## Strain along [110] under uniaxial stress required for a target volume per atom in KNaGa2Te4 (I422)

At which strain along [110] under uniaxial stress does the volume per atom of KNaGa2Te4 (I422) come to 29.34 Å³, within 0.03 Å³? Calculations with PBEsol in the unnamed plane-wave code answer this. Calculations can be run only at the following settings: -1, 0, +1 and +2 %.

The first run, at +1 %, gives 29.51 Å³.
The value so far is too high. Since stretching a crystal usually gives it more volume, the next run moves to 0 %, which gives 29.33 Å³.
This is within the tolerance, so the search ends here after two runs.